Among 13 crystals that contain arsenic, one with an effective hole mass of 0.220 mₑ, within 0.010 mₑ, is sought. Each candidate gets its own PBE calculation in GPAW. Before these runs, all structures were relaxed using PBEsol.

Band gap of each candidate, from earlier calculations:

| candidate | band gap (eV) |
|---|---|
| Zn2AsI (P3m1) | 0.347 |
| Al4GaAs4P (I-4) | 1.455 |
| Al4GaAsP4 (I-4) | 1.560 |
| Tl3AsS3 (R3m) | 0.770 |
| AlGa2SbAs2 (C2) | 0.599 |
| In4AsP3 (Amm2) | 0.360 |
| Al3AsP2 (C222_1) | 1.497 |
| LiAsO3 (R-3) | 3.711 |
| Al3Ga2InAs3P3 (P1) | 1.161 |
| TlAsI4 (Cmmm) | 0.315 |
| Ga3In3As2P4 (Cm) | 0.428 |
| Al3Ga3As4P2 (P3m1) | 1.110 |
| GaB2Sb2As (Imm2) | 0.394 |

The choice follows earlier results for crystals that contain arsenic: those with a larger band gap mostly have a larger effective hole mass as well.

The first candidate is Al3AsP2. Its effective hole mass comes out as 0.315 mₑ.

The value lies above the target. A smaller band gap is called for, and Al3Ga2InAs3P3, at 1.161 eV, gives 0.217 mₑ.

This is the crystal sought, and the search ends.